Which of 13 crystals that contain cadmium has a longitudinal speed of sound of 2.882 km/s, within 0.100 km/s? The longitudinal speed of sound is calculated with PET-OMat-S in UPET for one candidate at a time.

The table below summarises the volume per atom of the candidates, known from earlier calculations.

```
candidate      structure  volume per atom (Å³)
Cd5TeSe4           I-4m2                31.129
ZnCdC2S6             R-3                19.234
Cd2Hg3Te4Se           Cm                35.375
ErYZnCd            F-43m                24.431
ZnCdHg4S6             Cm                25.575
Al2CdS4           spinel                19.907
Mg5Cd2Se7           Immm                21.784
MgCdSeS               Cm                26.462
CdCuO2             P-4m2                12.397
CdAg2SnTe2Se2       Ama2                32.182
Cd2Co2N             Cmmm                13.914
MgZnCd2Se4            Pm                27.531
Be4CdSe4S           Imm2                18.861
```

For crystals that contain cadmium, earlier results indicate that the longitudinal speed of sound is mostly lower where the volume per atom is larger. The search uses this as a guide. For Cd2Co2N, the first candidate, the result is 3.901 km/s. Since the result is too high, the next candidate has a larger volume per atom. This is Mg5Cd2Se7, at 21.784 Å³, and it gives 4.734 km/s. For Mg5Cd2Se7, the result moved away from the target, against the rule of thumb, so the volume per atom is evidently not all that counts. The search goes on. Next, because the value is too high, comes Cd2Hg3Te4Se, whose volume per atom of 35.375 Å³ is larger. Its result is 2.811 km/s. The crystal thus meets the target within the tolerance, and the search ended.